Which of 12 crystals that contain gallium gives a band gap of 3.262 eV? We accept results within 0.100 eV. Calculations use HSEsol in VASP, one candidate at a time. The crystal structures were relaxed beforehand with PBEsol. We list the mean atomic mass of each candidate, which is already known.

| candidate | structure | mean atomic mass (u) |
|---|---|---|
| Ga3In2Sb5 | I-4m2 | 105 |
| YSc6Ga3N10 | Pm | 35 |
| Al2GaAsN4 | Pm | 32 |
| AlGaO3 | R-3 | 29 |
| Sc2AlGa3N6 | P3m1 | 34 |
| GaInO3 | R32 | 47 |
| GaIn2AsP2 | Imm2 | 73 |
| Ga3BiSbP | P3m1 | 95 |
| GaB2As3 | Cmc2_1 | 53 |
| NaGaSe2 | I-42d | 63 |
| Zn2GaIn3O8 | R-3m | 48 |
| Ga2SbN | P3m1 | 69 |

Earlier results for crystals that contain gallium show a trend. Those with a higher mean atomic mass mostly have a smaller band gap. We use this to guide the choice. The search begins with Ga2SbN, which gives 0.000 eV. The value falls short. AlGaO3 has a lower mean atomic mass, namely 29 u. We calculate it and get 5.905 eV. From a linear estimate, the target sits at a mean atomic mass of about 47 u. GaInO3 (47 u) is the closest candidate left. We get 3.239 eV. This is the crystal the search was after. It took three runs to find it.